## Finding the biaxial strain in the (100) plane that gives Ni4SiGe3 (Pm) a target density

For Ni4SiGe3 (Pm), the biaxial strain in the (100) plane is varied until the density comes to 8.119 g/cm³ within 0.008 g/cm³. Runs use SIESTA 5.4.2 with LDA. Only the settings -2.4, -1.6, -0.8 and 0 % are available for runs.

The first run, at −2.4 %, gives 8.157 g/cm³. So far the value is too high. Given that stretching a crystal usually lowers its density, −0.8 % is run next and produces 8.066 g/cm³. The linear estimate from the last two runs is about −1.73 %. The next run uses the nearest available setting, −1.6 %, and gives 8.114 g/cm³. The result lies within the tolerance of the target, and the search stops after three runs.